How pressure controls the volume per atom of MgZnW2O8 (P2)

At what pressure does the volume per atom of MgZnW2O8 (P2) reach 11.207 Å³, within 0.040 Å³? Calculations with MACE-MPA-0 in MACE 0.3.16 answer this. The choice of settings is fixed. Calculations can be done at 0, 4, 8 and 12 GPa, and at no other values.

At 12 GPa, the first run gives 10.725 Å³.

Our value is too low. Because pressure lowers the volume per atom, the search moves toward 4 GPa. That run gives 11.234 Å³. That is close enough to 11.207 Å³. The search stops after two runs.